Determination of the biaxial strain in the (0001) plane that gave Ti4Al2CN (P-3m1) the wanted mean nearest-neighbour distance

The task was to find the biaxial strain in the (0001) plane at which the mean nearest-neighbour distance of Ti4Al2CN (P-3m1) reached 2.2721 Å, within 0.0010 Å. This was determined with PBEsol calculations in CP2K. No runs could be made outside the settings 0, +0.75, +1.5 and +2.25 %.

The starting point was +1.5 %. The result was 2.2806 Å. Because stretching a crystal usually moves its atoms apart, and because the value so far was too high, the search continued with 0 %. This run gave 2.2696 Å. With the target between the values at 0 % and +1.5 %, +0.75 % was chosen next, giving 2.2750 Å. Although 2.2721 Å fell between the results for 0 % and +0.75 %, neither was within the tolerance, and these two settings were adjacent. The closest run was 0 %, which gave 2.2696 Å. By linear interpolation, the target corresponded to about +0.35 %.